Calculations with PBEsol in Quantum ESPRESSO 7.5 show at which thickness of a film with (111) faces the mean nearest-neighbour distance of Mg2Sn (antifluorite) comes to 2.8769 Å, within 0.0009 Å. The calculations can be done at 3.9, 7.8, 11.7 and 15.6 Å only.

A first run at 11.7 Å gives 2.8653 Å. This is too low. One run does not show which way to go. So a second run is made at 3.9 Å. It gives 2.8589 Å. That step made things worse. The next run is on the other side, at 15.6 Å, and gives 2.8771 Å. The result lies within the tolerance. No further runs are needed.